For NiPd3Ge4 (Pm), the pressure is varied until the volume per atom is within 0.050 Å³ of 15.296 Å³. The runs use PET-OMat-S in UPET 0.3.1. No runs can be made at settings other than 0, 2.5, 5, 7.5 and 10 GPa.

The search begins at 7.5 GPa, which gives 15.079 Å³. The last result is too low. Given that pressure lowers the volume per atom, the search moves to 5 GPa. This setting yields 15.328 Å³. The result lies close enough to the target of 15.296 Å³, so no further run is needed.